The aim is the pressure giving VGa3 (Pm-3n) a lattice parameter a of 4.797 Å, within 0.010 Å, found by MACE-MPA-0 calculations in MACE 0.3.16. Results are available solely for 0, 10, 15 and 20 GPa.

Run one, at 20 GPa, gives 4.762 Å.

The value so far is too low. Since pressure usually shortens the lattice parameters, the next run uses 15 GPa, which gives 4.804 Å.

With 4.804 Å at 15 GPa, the target of 4.797 Å is met in two runs.